Using GPAW 26.7.0 with r2SCAN, we search for the biaxial strain in the (0001) plane at which the volume per atom of Hf2P (P-62m) equals 18.13 Å³ to within 0.05 Å³. The settings open to us are limited to -3, -1.5, 0, +1.5 and +3 %, so only these can be considered.

Our starting point is 0 %. There the result is 17.86 Å³. The result is too low. Physics helps with the next choice here: stretching a crystal usually gives it more volume. Following this, we move to +1.5 %, which gives 18.16 Å³. Since this falls within the tolerance, the search ends after two runs.